**Searching among crystals that contain nickel for a crystal with a given elastic constant C12**

Question: which of these 13 crystals that contain nickel reaches an elastic constant C12 of 105 GPa, within 6 GPa? I answer it by calculating candidates one by one with LDA in VASP. I start from the formation energies found in earlier calculations, listed here for each candidate.

```
candidate              formation energy (eV/atom)
ZrHfNi2Sn2 (R3m)                            -0.76
AlNiWMo (F-43m)                             -0.01
YNi2 (cubic Laves)                          -0.47
Al5Ni2Cu2Pt (P3m1)                          -0.52
Mn2FeNi (P4/mmm)                            -0.03
Ga2NiRu (P4/mmm)                            -0.40
Fe3Co2Ni (P4/mmm)                            0.07
Al6NiRu (P-6m2)                             -0.44
Ni2PdSn (Heusler)                           -0.28
TiAlNi2 (Heusler)                           -0.67
Co2NiGe2 (P3m1)                             -0.27
Al3NiPd (P3m1)                              -0.72
NiPdSi (half-Heusler)                       -0.22
```

I choose using a trend from earlier results for crystals that contain nickel: where the formation energy is higher, the elastic constant C12 is mostly higher as well.

I begin with Ni2PdSn and get an elastic constant C12 of 204 GPa. The value is too high, so the next candidate is ZrHfNi2Sn2, with a lower formation energy of -0.76 eV/atom. It yields 88 GPa. A linear estimate from the last two results gives a formation energy of about -0.69 eV/atom. The closest remaining candidate is TiAlNi2 (-0.67 eV/atom), which yields 166 GPa. Linear estimate: a formation energy of about -0.74 eV/atom. Among the remaining crystals Al3NiPd is closest, with -0.72 eV/atom, and I find 101 GPa. With this I have found the crystal for the target of 105 GPa after four runs.